Target: Grüneisen parameter of 1.90, within 0.03, among 11 crystals that contain copper. Method PBEsol, program VASP 6.6.1, one candidate per run. From earlier calculations, the shear modulus is available for every candidate. These values are tabulated below.

| candidate | shear modulus (GPa) |
|---|---|
| Al3Cu2 (P-3m1) | 50 |
| NbAlCu2 (Heusler) | 42 |
| MgZnCu2 (Heusler) | 38 |
| TiAlCuIr (F-43m) | 59 |
| NiCu (R-3m) | 83 |
| Li2CuSn (F-43m) | 37 |
| NbCu3Te4 (P-43m) | 24 |
| SrCuP (P6_3/mmc) | 50 |
| Sc4CuRu3 (Im-3m) | 59 |
| LiAlCu2 (Heusler) | 47 |
| Cu4I3Cl (P-43m) | 15 |

Previous results show that, for crystals that contain copper, the shear moduli and Grüneisen parameters mostly rise together: a higher shear modulus goes with a larger Grüneisen parameter. The choice was made accordingly.

Li2CuSn is calculated first: 1.55. Below target, hence a candidate with a higher shear modulus: Al3Cu2 (shear modulus 50 GPa) gives 1.89. This crystal is the one sought, and the search ends here.